Which of these 9 crystals that contain zinc has a transverse speed of sound of 2.946 km/s, within 0.070 km/s? I calculate the transverse speed of sound one candidate at a time, with SevenNet-l3i5+D3(BJ) in SevenNet 0.13.0. Each candidate's mean nearest-neighbour distance, taken from earlier calculations, is shown below.

```
candidate          mean nearest-neighbour distance (Å)
Mg4ZnO5 (R-3m)                                    2.10
Zn2AlIn3O8 (R-3m)                                 2.02
Mg2Zn6TeSeS6 (Cm)                                 2.38
Mg3Zn2CdTe6 (Cm)                                  2.72
ZnCdGe2O6 (R3)                                    1.94
HfZn2SnO6 (Cm)                                    1.97
Mg4ZnCdO6 (Pm)                                    2.12
ZnO (rock salt)                                   2.15
Na2HfZnO4 (C2/m)                                  2.17
```

My choice follows earlier results for crystals that contain zinc, in which the transverse speed of sound is mostly lower where the mean nearest-neighbour distance is larger.

I begin with ZnO and get a transverse speed of sound of 3.121 km/s. The result is above the target, so the next pick has a larger mean nearest-neighbour distance. That is Na2HfZnO4, with 2.17 Å, and it gives 2.959 km/s. With 2.959 km/s, Na2HfZnO4 meets the target. I needed two runs.